We want the share of O replaced by P at which SnO2 (rutile) has a gap between filled and empty levels of 0.728 eV, to within 0.080 eV. The runs below use r2SCAN in VASP 6.6.1. Keep in mind that the calculations are available at 0, 3.12, 6.25 and 12.5 % and at no other settings.

Run 1 is at 12.5 % and yields 0.000 eV. We began at the edge of the range of settings, and the value fell short. The search can only continue on the remaining side, and the next candidate is 6.25 %, giving 0.739 eV. That result is close enough to the target, and the search ends.